Which biaxial strain in the (010) plane gives TiTaAl3Co (Amm2) a density of 6.89 g/cm³, to within 0.01 g/cm³? r2SCAN runs in VASP settle this. Runs are possible only at the following settings: 0, +0.75, +1.5 and +2.25 %.

At 0 % the first run gives 6.94 g/cm³. The result so far is too high. As stretching a crystal usually lowers its density, the search moves to +1.5 %, which yields 6.83 g/cm³. By a straight line through the last two points, the target lies at about +0.68 %. +0.75 % is nearest and gives 6.89 g/cm³. The target 6.89 g/cm³ is met within the tolerance, and the search ends.